Among 11 crystals of three elements, we look for a minimum direct gap of 4.916 eV, allowing 0.100 eV. Candidates are calculated one after another with r2SCAN in GPAW 26.7.0. The crystal structures were relaxed beforehand with r2SCAN+rVV10.

For all candidates, the mean atomic mass is known in advance:

| candidate | structure | mean atomic mass (u) |
|---|---|---|
| Ge4TeSe3 | P2_1/m | 81.9 |
| ZnGe2H6 | P2_1/c | 24.1 |
| SnPS3 | R-3 | 49.2 |
| ZnSnO2 | P4mm | 54.0 |
| FePSe3 | R-3 | 64.7 |
| Ga6AsN5 | R32 | 46.9 |
| Ge4Te3Se | Pm | 94.0 |
| Sc2Ge2Se5 | P-3m1 | 70.0 |
| GaBN2 | P-62m | 27.1 |
| Pb2SeS | P4/nmm | 131.4 |
| ZnH6C2 | P2_1/c | 10.6 |

For crystals of three elements, earlier results suggest that the minimum direct gap is mostly smaller where the mean atomic mass is higher, and the search follows this trend.

SnPS3 comes first, and its minimum direct gap is 1.952 eV. The result is below the target. Next is ZnH6C2, with a lower mean atomic mass of 10.6 u, giving 4.899 eV. The search ends here, since this crystal is the one that matches 4.916 eV.